Target: a band gap of 0.9 eV (tolerance 0.1 eV) for AlGa2In3Se6 (single layer), adjusted through the biaxial strain in its plane. Method: PBEsol, VASP 6.6.1. Within this data set, the setting takes the values 0, +1.2, +2.4 and +4.8 % only.

A first run was made at 0 %. It gives 1.7 eV. A value that is too high at the very end of the range leaves only the settings on one side to be tried, and the search accordingly moved to +2.4 %, where the result was 1.3 eV. From a straight line through the previous two runs, the target is expected at about +4.8 %. The next run was therefore made at +4.8 % and gives 0.9 eV. With this result inside the tolerance, the search is complete. It required three runs.